# The pressure at which LuH2 (fluorite) attains a specified density

For LuH2 (fluorite), the question is which pressure yields a density of 9.550 g/cm³, within 0.040 g/cm³. The answer is sought through MACE-MPA-0 calculations performed with MACE. Only the settings 0, 2, 4 and 8 GPa are accessible to the calculations.

The first run, at 0 GPa, gives 9.354 g/cm³. At this stage the result is too low. It is known that pressure raises the density. The search therefore moves to 2 GPa, where the value is 9.537 g/cm³. The value is sufficiently close to the target of 9.550 g/cm³, and the search is complete after two runs.